Here is the search for a Young's modulus of 58.8 GPa, within 9.0 GPa, among 9 crystals of space group Pm-3m. The Young's modulus was calculated for one candidate at a time, with PET-OMAD-S in UPET. The table below gives the mean nearest-neighbour distance for each candidate, taken from earlier calculations.

| candidate | mean nearest-neighbour distance (Å) |
|---|---|
| La3ScP4 | 2.929 |
| Zr4As3N | 2.620 |
| Ba3CdO4 | 2.679 |
| Na8SeO3 | 2.520 |
| Sc3TiN4 | 2.195 |
| Si4GeSn3 | 2.745 |
| Y3InC | 2.634 |
| Zr4PN3 | 2.380 |
| Na4IBr3 | 3.036 |

Within crystals of space group Pm-3m, earlier results point to a lower Young's modulus for those with a larger mean nearest-neighbour distance in most cases, so I used that as a guide. I started with Zr4PN3, which came out at 267.7 GPa. Too high, so I moved to a crystal with a larger mean nearest-neighbour distance, namely Si4GeSn3 (2.745 Å), which gave 77.2 GPa. Being above the target, this pointed towards a larger mean nearest-neighbour distance, so I took La3ScP4 next, with a mean nearest-neighbour distance of 2.929 Å, and got 65.0 GPa. So this is the crystal in question, and the search ended after three runs.